**Finding the pressure that gives BaTe (rock salt) a chosen isotopically pure lattice thermal conductivity at 300 K**

The aim here is to find the pressure at which the isotopically pure lattice thermal conductivity at 300 K of BaTe (rock salt) reaches 10.12 W/(m K), to within 0.20 W/(m K). This was done with calculations using PET-OMAD-S+D3(BJ) in UPET 0.3.1. The calculations were limited to the settings 0, 0.5, 1 and 2 GPa. Any answer therefore refers to one of these values rather than to a point in between.

The search began with a run at 0 GPa, giving 9.19 W/(m K). The first run used the setting at one end of the available range, and the value it gave was too low. This meant that only the settings on one side of it were left to try, so the next run used 0.5 GPa, which gave 10.16 W/(m K). As this falls within the tolerance, no further runs were needed. An interpolation between the runs suggests that exactly 10.12 W/(m K) corresponds to about 0.479 GPa.